### Elastic constant C13 across crystals of space group P-62m: looking for a match to the target

We looked for a crystal among 10 crystals of space group P-62m whose elastic constant C13 is 170.12 GPa, within 2.00 GPa, calculating one candidate at a time using PBEsol in the unnamed plane-wave code. For reference, here is the mean nearest-neighbour distance of every candidate, taken from previous calculations.

\begin{tabular}{lr}
\hline
candidate & mean nearest-neighbour distance (Å) \\
\hline
TaPdSi & 2.49 \\
TiTaGe & 2.59 \\
W6Si2Ge & 2.58 \\
Zr3Al3Cu2Pd & 2.60 \\
ScTi5 & 2.86 \\
HfIrSi & 2.55 \\
TiVGe & 2.53 \\
NbMoSi & 2.55 \\
ZrTi5O6 & 2.05 \\
HfAgSn & 2.79 \\
\hline
\end{tabular}

Earlier data on crystals of space group P-62m point the way here. Those with a larger mean nearest-neighbour distance mostly show a lower elastic constant C13. The first candidate is Zr3Al3Cu2Pd, whose elastic constant C13 comes out at 107.88 GPa. Since the value is too low, the next candidate should have a smaller mean nearest-neighbour distance. That is TaPdSi, at 2.49 Å, and it yields 169.16 GPa. That settles it. This crystal is the one looked for, after two runs in total.